Runs with PBE in the unnamed code are used to find the biaxial strain in the (100) plane at which TiNbGe2 (Amm2) reaches a volume per atom of 17.06 Å³. A deviation of up to 0.02 Å³ is accepted. Runs are possible only at -0.75, 0, +0.75 and +1.5 %.

At 0 %, the first run yields 16.78 Å³. The value so far is too low. We know that stretching a crystal usually gives it more volume. This points to +1.5 % as the next setting. It gives 17.06 Å³. This is within the tolerance of the target, 17.06 Å³. The search ends here, after two runs.